Identification of a crystal of prescribed minimum direct gap among crystals that contain tin

Which of 14 crystals that contain tin has a minimum direct gap of 1.134 eV, within 0.090 eV? The minimum direct gap is calculated with rev-vdW-DF2 in Quantum ESPRESSO, one candidate at a time. For each candidate, the formation energy from earlier calculations is given in the table below.

| candidate | formation energy (eV/atom) |
|---|---|
| ZnSnTeSe (R3m) | -0.420 |
| SnPb7Se6S2 (Pm) | -0.581 |
| SnPbTe2 (Pmn2_1) | -0.353 |
| BaSnF4 (P4/nmm) | -3.245 |
| Sc6Sn3Te11Se (Cm) | -0.955 |
| Sn4Se5S3 (Cm) | -0.394 |
| CdSnI4 (C2/m) | -0.831 |
| SnICl (Pnma) | -1.010 |
| GeSnBi4Se8 (C2/m) | -0.376 |
| Sn3Pb5TeSe7 (Pm) | -0.503 |
| PbSnS2 (Pmn2_1) | -0.613 |
| ZnSnTeSe (P-6m2) | -0.204 |
| Ge5Sn3Se8 (P1) | -0.330 |
| PtSnS4 (P2/m) | -0.515 |

For crystals that contain tin, a smaller minimum direct gap has mostly been found together with a higher formation energy in earlier results, and candidates are chosen on this basis.

The first candidate is Sn4Se5S3, and its minimum direct gap comes out as 0.656 eV.

Too low a value calls for a lower formation energy, and CdSnI4, with -0.831 eV/atom, is calculated next, yielding 2.051 eV.

A straight line through the last two results puts the target at a formation energy of about -0.544 eV/atom. Of the remaining candidates, PtSnS4 comes nearest (-0.515 eV/atom) and gives 1.176 eV.

The search is ended here, since this crystal is the one sought. It was found after three runs.